At which share of As replaced by P does the lattice parameter c of AlGa4Sb3As2 (Cm) come to 9.47 Å, within 0.01 Å? This was answered with PBE calculations in the unnamed code. Runs were possible only at 0, 25, 50, 75 and 100 %.

A first calculation at 75 % returned 9.41 Å. One run below the target left the direction open, so the next was made at 50 %. It gave 9.44 Å.

The last two results, joined by a straight line, pointed to about 25 %. The nearest setting was 25 %, which gave 9.48 Å. This was close enough to 9.47 Å to end the search. In total it took three runs.